The aim is to find, among 16 crystals of three elements, one with an effective hole mass of 3.4 mₑ, within 0.1 mₑ. Candidates are calculated one after another with SCAN in GPAW 26.7.0. Earlier calculations give the band gap for each candidate, as listed below.

```
candidate     structure  band gap (eV)
CsTlBr2           P-3m1            3.4
AlCuSe2           I-42d            1.5
KGaS2             I-42d            3.1
HfNiSi     half-Heusler            0.9
K3SeF             Pm-3m            3.0
NaNbN2             R-3m            1.4
GeSiC2              R3m            0.6
CaZn2P2           P-3m1            1.1
Mg2CdAs2          P-3m1            0.6
NaCoO2             R-3m            2.3
SnSiO4             Cmmm            3.1
Mg3TeSe2          I-4m2            2.6
KNO3                R3m            3.6
LiZnAs     half-Heusler            1.1
SiGeO4             Cmmm            3.8
CuAsS2             P3m1            0.7
```

Among crystals of three elements, a larger band gap mostly goes with a larger effective hole mass, according to earlier results. The search uses this as a guide.

The search starts with HfNiSi, which gives 0.7 mₑ. Too low. The search moves to a larger band gap and takes KNO3 (3.6 eV). Its result is 3.4 mₑ. That settles it: this is the crystal that was looked for.